Which of 14 films that contain lanthanum has an ionisation energy of 4.0 eV, within 0.1 eV? To answer this, the ionisation energy was calculated for one candidate at a time with PBE in Quantum ESPRESSO. The band gap of each candidate, known from earlier calculations, is listed in the following table.

```
candidate	crystal structure	film	band gap (eV)
LaAsO3(001)	P2_1/m	6.1 Å	3.1
La4S5O(010)	Cm	8.6 Å	2.4
La2LuYO6(11-20)	P3m1	3.8 Å	2.7
LaAlCu2O4(11-20)	–	8 Å, Al at the surface	2.1
La2ScInO6(010)	P2_1/c	11.5 Å	2.7
RbLaO2(11-20)	R-3m	5.6 Å	1.4
LaAlO3(100)	I4/mcm	10.8 Å	3.8
LaH3(110)	Fm-3m	11.8 Å	0.8
LaTaO4(010)	Cmc2_1	22.5 Å	3.4
CaLaAlO4(100)	I4mm	5.6 Å	2.0
LaTaN2F2(110)	Cmc2_1	3.7 Å	2.6
LaCuNCl(11-20)	R3m	8.0 Å	1.7
BaLaGaO4(100)	I4mm	6.0 Å	1.2
LaNbO4(001)	I4_1/a	14.7 Å	4.0
```

Among films that contain lanthanum, a larger band gap has mostly gone with a higher ionisation energy in earlier results, and the choice of candidates follows this trend.

To begin, LaTaN2F2(110) is taken, giving an ionisation energy of 5.5 eV. Too high. A crystal with a smaller band gap is chosen, LaCuNCl(11-20) (1.7 eV), and gives 3.5 eV. The linear estimate based on the last two results is a band gap of about 1.9 eV. Of the candidates not yet calculated, CaLaAlO4(100) (2.0 eV) lies nearest and yields 4.0 eV. Because this result lies within the tolerance, this crystal is the one sought, identified after three runs.